Screening of films with (11-20) faces for a chosen electron affinity

To find which of 12 films with (11-20) faces has an electron affinity of 2.972 eV within 0.100 eV, I calculated the candidates one by one using Quantum ESPRESSO 7.5 at the PBEsol level. Before these calculations, I relaxed the crystal structures with PBE.

Earlier calculations give the band gap for every candidate, as shown below.

| candidate | crystal structure | film | band gap (eV) |
|---|---|---|---|
| Sr4N2ClF(11-20) | – | 8 Å, Cl at the surface | 0.77 |
| Mg5Se2S3(11-20) | R3m | 8.2 Å | 2.94 |
| MgHgTeSe(11-20) | R3m | 13.5 Å | 0.94 |
| In2CS(11-20) | R3m | 7.7 Å | 0.54 |
| GaAlP2(11-20) | R3m | 7.8 Å | 1.28 |
| Al2AsP(11-20) | R3m | 17.9 Å | 0.94 |
| BaSrF4(11-20) | R-3m | 4.3 Å | 5.82 |
| BaSrO2(11-20) | R-3m | 9.6 Å | 1.51 |
| AlN(11-20) | wurtzite | 11.0 Å | 2.92 |
| ZrSiC2(11-20) | R3m | 9.9 Å | 0.75 |
| Al2Ga2InAs5(11-20) | R3m | 4.1 Å | 1.69 |
| B2SbP(11-20) | P3m1 | 3.5 Å | 0.74 |

In earlier results for films with (11-20) faces, those with a larger band gap mostly had a smaller electron affinity. I relied on this when choosing the next candidate.

A first calculation for Sr4N2ClF(11-20) gave 1.780 eV. As the result was below the target, the next candidate needed a smaller band gap. B2SbP(11-20), with 0.74 eV, gave 4.429 eV. As the result was above the target, the next candidate needed a larger band gap. ZrSiC2(11-20), with 0.75 eV, gave 2.915 eV. This crystal is the one that was sought, and the search ended after three runs.